The question is which biaxial strain in the (001) plane gives LaCN2Cl (P2_1/m) a volume per atom of 15.79 Å³, within a tolerance of 0.04 Å³. Each step is a calculation with PBEsol, carried out in VASP. Because runs can only be performed at 0, +1.5, +3 and +4.5 %, the question comes down to choosing among these settings.

Starting at +4.5 %, the calculation returns 16.37 Å³. It is known that stretching a crystal usually gives it more volume. Since the value found so far is too high, the search shifts accordingly to +1.5 %, where the result is 15.79 Å³. That is within the tolerance, so the search ends there, after two runs.